Among 11 films that contain oxygen, I look for an electron affinity of 5.764 eV within 0.100 eV. Each candidate is calculated in turn with HSE06@PBE in GPAW 26.7.0. The geometries come from an earlier relaxation with PBE, not from the method used for the properties. The band gap of each candidate is known from earlier calculations and is listed in the table below.

| candidate | crystal structure | film | band gap (eV) |
|---|---|---|---|
| HfSnO4(110) | C2/m | 11.3 Å | 4.091 |
| Y2Si2SeO6(110) | – | 11 Å, Se at the surface | 5.030 |
| MgO(110) | zinc blende | 6.5 Å | 4.428 |
| SnO2(001) | rutile | 4.9 Å | 1.853 |
| La2O3(0001) | P-3m1 | 6.2 Å | 5.395 |
| MgSn2O3(010) | P2_1/m | 6.0 Å | 2.401 |
| NaBiO2(001) | C2/c | 4.8 Å | 3.635 |
| Nb2O5(100) | C2/m | 19.4 Å | 3.383 |
| ZnBeO2(110) | I-42d | 6.1 Å | 4.354 |
| MgSiO3(0001) | R-3 | 18.3 Å | 5.619 |
| Ba2SnO4(001) | I4/mmm | 20.2 Å | 3.785 |

Earlier results for films that contain oxygen show that those with a larger band gap mostly have a smaller electron affinity. I use this trend to guide the choice of the next candidate.

I begin with Nb2O5(100) and find an electron affinity of 3.682 eV. With the result below the target, I move to SnO2(001), whose band gap of 1.853 eV is smaller. The calculation gives 5.796 eV. This crystal matches the target of 5.764 eV within the tolerance, so it is the one I was looking for. The search took two runs.